Search over strain along [010] under uniaxial stress for a target minimum direct gap of GaSBr (Pmmn)

Goal: the strain along [010] under uniaxial stress at which the minimum direct gap of GaSBr (Pmmn) reaches 2.34 eV, within 0.01 eV. Calculations use G0W0@PBE in VASP. Geometry relaxation was done separately, using PBE+D3(BJ). The choice is limited to -3.6, -2.4, -1.2 and 0 %. Runs at other settings are not possible.

The search starts at 0 %, which gives 2.42 eV.

An extreme setting was used for the first run. The value it gave was too high. The search can only move one way from there. −2.4 % came next. It gave 2.30 eV.

The last two points on a straight line give about −1.6 % for the target. The run goes to −1.2 %, the nearest option, and gives 2.36 eV.

The target 2.34 eV lies between the results for −2.4 % and −1.2 %. These two are neighbours among the available settings. Both results are outside the tolerance. The closest is −1.2 %, at 2.36 eV. Linear interpolation puts the target at about −1.6 %.

The table below gives every run described above, in order.

```
strain (%)  minimum direct gap (eV)
0                              2.42
−2.4                           2.30
−1.2                           2.36
```